## VNi2 (Immm): thickness of a film with (010) faces required for a given surface energy

This search determined the thickness of a film with (010) faces at which the surface energy of VNi2 (Immm) equalled 2.881 J/m² within 0.002 J/m², using MACE-MPA-0 in MACE. Only the settings 3.5, 5.3, 7 and 8.8 Å were open to calculation.

Starting at 5.3 Å, the calculation returned 2.870 J/m². The result was too low, and by itself it could not show the direction to take. A run at 7 Å followed and gave 2.880 J/m². This lay within the tolerance, and no further settings were tried.